For Pt2Si (I4/mmm), we look for the biaxial strain in the (001) plane that gives a maximum zone-centre phonon frequency without LO shift of 327.0 cm⁻¹, accepting a deviation of 0.7 cm⁻¹. The runs are done with CP2K 2026.2 at the PBE level. Each run must use one of the settings -1, -0.5, 0, +0.5 and +1 %. Other settings are not available.

We start at +1 % and obtain 323.8 cm⁻¹. We started at the edge of the range of settings, and the value obtained there falls short of the target. This leaves only one side open. The second step therefore takes +0.5 %, and the calculation returns 327.4 cm⁻¹. This lies within the tolerance around the target of 327.0 cm⁻¹, so the search ends after two runs.